Search over biaxial strain in the (010) plane for the target band gap of HfCd4SnO8 (P2/m)

This search looks for the biaxial strain in the (010) plane at which the band gap of HfCd4SnO8 (P2/m) comes to 0.782 eV, within 0.008 eV, using PBE in VASP. The available runs cover -1, -0.5, 0, +0.5 and +1 % and no other settings.

The search begins at 0 %, with a result of 0.861 eV. To find the direction after a result above the target, we run at -0.5 % and obtain 0.899 eV. A linear estimate from the last two runs puts the target near +1.04 %. We run at +1 %, the closest available setting, and obtain 0.778 eV. This lies within the tolerance of the target, so the search ends here.